From 8 point defects in crystals that contain ruthenium, a crystal with a defect formation energy of 2.22 eV, within 0.10 eV, was sought. Each candidate was calculated individually with r2SCAN+SOC in the unnamed code. Values of the outward shift of the neighbours from earlier calculations are given for all candidates in the table that follows.

```
candidate   crystal structure                                              defect  mean outward shift of neighbours (Å)
Al3Ru4Mo               I4/mmm                 Ru-on-Mo antisite, cell of 32 atoms                                 0.003
Al4Co2CuRu             I4/mmm                 Cu-on-Ru antisite, cell of 32 atoms                                 0.006
V15Ru                   Pm-3m           V vacancy (site 3 of 4), cell of 31 atoms                                -0.135
Al3Rh2Ru               P4/mmm  Ru-on-Al antisite (14-fold site), cell of 24 atoms                                 0.011
Sc3AuRu2               P4/mmm                 Au-on-Ru antisite, cell of 24 atoms                                 0.057
LiZn2Ru               Heusler                        Zn vacancy, cell of 31 atoms                                -0.086
AlRu                CsCl type                        Ru vacancy, cell of 31 atoms                                 0.020
Nb3Ru                  P4/mmm                        Ru vacancy, cell of 31 atoms                                -0.048
```

Candidates were selected using the trend found earlier for point defects in crystals that contain ruthenium: a larger outward shift of the neighbours mostly came with a lower defect formation energy.

The initial candidate, the Ru vacancy in AlRu, gave a defect formation energy of 0.27 eV. The next candidate, the Zn vacancy in LiZn2Ru, was chosen for its smaller outward shift of the neighbours of -0.086 Å, because the previous value was too low. It gave 2.17 eV. This crystal met the requirement, and the search ended after two runs.